**Matching a wanted shear modulus within a set of crystals of space group P-6m2**

The task is to find, among 11 crystals of space group P-6m2, one whose shear modulus is 24 GPa, within 6 GPa. Candidates are calculated one after another with PET-MAD-S 1.6 in UPET. Earlier calculations give the following values of mean nearest-neighbour distance for the candidates:

| candidate | mean nearest-neighbour distance (Å) |
|---|---|
| Ba2Cu2AsP | 2.7581 |
| TiAl2Ag | 2.7853 |
| W2Mo3N5 | 2.1573 |
| HfMo2N3 | 2.2074 |
| Nb2AsP | 2.5648 |
| Mg6AuPt | 2.8780 |
| Al2CuSiN4 | 1.8568 |
| LiScSe2 | 2.6468 |
| HfMo3N4 | 2.1668 |
| K2ZnCdBi2 | 3.1235 |
| HfTiN2 | 2.1825 |

We choose candidates with one rule in mind: in earlier results for crystals of space group P-6m2, those with a larger mean nearest-neighbour distance mostly had a lower shear modulus.

The first candidate is Ba2Cu2AsP, with a shear modulus of 36 GPa. The value is above the target. A larger mean nearest-neighbour distance is therefore sought, and Mg6AuPt (2.8780 Å) is calculated next, giving 25 GPa. The value is within the tolerance, so the search ends with this crystal after two runs.